The aim is to find, among 12 crystals of the NiAs type, one with a maximum zone-centre phonon frequency without LO shift of 173 cm⁻¹, within 10 cm⁻¹. Candidates are calculated one after the other with r2SCAN in the unnamed plane-wave code.

From earlier calculations, the volume per atom is known for each candidate. The values are:

```
candidate  volume per atom (Å³)
PtBi                      23.01
PtSn                      20.31
CdAu                      22.17
NiSn                      17.00
ZrS                       17.72
NbSe                      17.83
TiGe                      17.91
TiS                       14.83
MoP                       14.45
ZrC                       13.04
AuSn                      23.00
BaO                       20.54
```

Earlier results for crystals of the NiAs type show that those with a larger volume per atom mostly have a lower maximum zone-centre phonon frequency without LO shift. This guides the choice of candidates. The calculation for TiS comes first and yields 346 cm⁻¹. This is too high, so the next candidate has a larger volume per atom: TiGe, with 17.91 Å³. It gives 308 cm⁻¹. The result exceeds the target. Next comes BaO, whose volume per atom is larger at 20.54 Å³. Result: 432 cm⁻¹. With BaO, the value moved away from the target instead of toward it. The volume per atom is only a rough guide. The search proceeds. Since the value is above the target, the search moves to a larger volume per atom. PtBi, at 23.01 Å³, yields 165 cm⁻¹. With this result inside the tolerance, the crystal is identified and the search is complete after four runs.